The search described here concerns the biaxial strain in the (010) plane at which the density of WMoN2 (Pmma) attains 12.49 g/cm³, allowing a deviation of 0.04 g/cm³. It relies on calculations with PBE, run in VASP. Results can be obtained at -1.2, 0, +1.2 and +2.4 %, and at no other settings.

The starting point is +2.4 %, which gives 12.19 g/cm³. It is known that stretching a crystal usually lowers its density. As the value at this stage is too low, the search proceeds to +1.2 %, which gives 12.38 g/cm³. A straight line through the last two runs reaches the target at about +0.5 %. The nearest available setting is 0 %, which gives 12.57 g/cm³. Although the results for the adjacent settings 0 % and +1.2 % enclose the target of 12.49 g/cm³, both lie outside the tolerance. Of the two, 0 % gives the closer value, 12.57 g/cm³. On a linear interpolation the target would be reached at about +0.5 %.

The runs described above are listed in the following table in the order in which they were carried out.

| strain (%) | density (g/cm³) |
|---|---|
| 2.4 | 12.19 |
| 1.2 | 12.38 |
| 0 | 12.57 |